**Selection among crystals of space group P3m1 by bulk modulus**

The search covers 9 crystals of space group P3m1. Target: a bulk modulus of 137.9 GPa, tolerance 7.0 GPa. Each candidate is calculated separately with SevenNet-l3i5 in SevenNet. Known mean nearest-neighbour distances of the candidates, from earlier calculations, are as follows.

```
candidate    mean nearest-neighbour distance (Å)
Ga2InAs2N                                 2.2588
NbCrSi3C5                                 1.9185
MgZn2CdTe4                                2.7344
Cu2BrCl                                   2.3615
Zr4Ta3VC4N4                               2.2517
MgZn2Se3                                  2.5024
ScZr3HfAlN2                               2.4644
TaMoAsC                                   2.3061
Hf2TiCN2                                  2.2187
```

Among crystals of space group P3m1, mean nearest-neighbour distance and bulk modulus mostly move in opposite directions in earlier results: a larger mean nearest-neighbour distance goes with a lower bulk modulus. The search uses this.

1. Starting with MgZn2CdTe4, the calculated bulk modulus is 37.9 GPa.
2. The result is below the target, so the next candidate has a smaller mean nearest-neighbour distance: ScZr3HfAlN2, at 2.4644 Å. It gives 133.2 GPa.

The target of 137.9 GPa is met by this crystal, and the search stops here.